# The pressure at which Li2NbAgO4 (P-6m2) reaches a target lattice parameter a

We determine the pressure at which Li2NbAgO4 (P-6m2) has a lattice parameter a of 3.538 Å. The tolerance is 0.004 Å. Calculations use PBE as implemented in SIESTA. Calculations are available only at 0, 4, 8 and 12 GPa.

At 0 GPa, the first calculation yields 3.565 Å. The result to date is too high. The next step follows from the fact that pressure usually shortens the lattice parameters. Setting 4 GPa gives 3.538 Å. This agrees with the target within the tolerance, and the search ends.